Among 11 crystals that contain caesium, the search looks for one with an electronic permittivity of 2.313 (within 0.050). Each candidate is calculated separately with PBE in VASP.

The following table collects the band gap of the candidates, as found in earlier calculations.

```
candidate,structure,band gap (eV)
CsCl,CsCl type,5.00
Cs3IO,P6_3/mmc,1.52
Cs3KCl4,Pm-3m,4.67
CsAsH2O4,P2_1,3.80
CsNaSe,P4/nmm,2.03
CsSrI3,cubic perovskite,3.61
CsTlI2,P-3m1,2.87
CsCdBr3,P6_3/mmc,2.90
CsRbPtBr3Cl3,R3m,1.67
CsTlIBr,P4/mmm,2.84
Cs2CaHgF6,Fm-3m,3.33
```

Among crystals that contain caesium, earlier results suggest that the electronic permittivity mostly falls as the band gap rises. The search uses this to choose the next candidate.

For the first candidate, CsAsH2O4, the calculation gives 2.475. To bring the result down, the search picks a crystal with a larger band gap: Cs3KCl4 (4.67 eV). It gives 2.342. With this result the search is complete. It took two runs in total.